## Control of band gap in GeBi4Te7 (P-3m1) by biaxial strain in the (0001) plane

Using LDA (VWN) in FLEUR MaX-R8.1, runs at several settings of the biaxial strain in the (0001) plane are made until the band gap of GeBi4Te7 (P-3m1) lies within 0.01 eV of 0.22 eV. Structural relaxation was done separately, with rev-vdW-DF2, before these calculations. Calculations are available only at 0, +1, +2 and +3 %.

A first calculation at 0 % gives 0.36 eV. The value from the first run, at the end of the range, is too high. The search therefore continues on the one remaining side with +2 %, which yields 0.26 eV. A straight line through the two latest runs meets the target at roughly +2.8 %. The next run is therefore at +3 %, the nearest available setting, giving 0.22 eV. This run is within the tolerance, and the search concludes after three runs.